**The bulk modulus of crystals that contain manganese and the choice of a candidate**

Which of 12 crystals that contain manganese has a bulk modulus of 32 GPa, within 6 GPa? The bulk modulus is calculated with PET-OMat-S in UPET 0.3.1 for one candidate at a time.

From earlier calculations, the volumes per atom of the candidates are as follows.

```
candidate    structure  volume per atom (Å³)
Ba2MnWO6         Fm-3m                  14.5
Mn2CoNi12Pt     I4/mmm                  11.4
Nb3Mn3Al2          R3m                  14.8
KMnIrAs2         I-4m2                  21.6
Mn2TeS            P3m1                  26.6
MnCoNi2           Pmm2                  11.2
MnFeNi2Pt4      I4/mmm                  13.8
MnGaCo2        Heusler                  11.5
MnCuPt            P3m1                  14.1
MnFeNi9Pt         P3m1                  11.5
MnIn2FeCu4        R-3m                  14.6
ScMnCo            Imma                  13.8
```

For crystals that contain manganese, previous results indicate that the bulk modulus is mostly lower where the volume per atom is larger. The search uses this to select candidates.

1. The search starts with Nb3Mn3Al2, which gives 133 GPa.
2. This is too high, so a crystal with a larger volume per atom comes next: KMnIrAs2, with a volume per atom of 21.6 Å³. It gives 39 GPa.
3. To bring the value down, a crystal with a larger volume per atom is needed. Mn2TeS, with 26.6 Å³, gives 33 GPa.

It is thus the crystal that was looked for.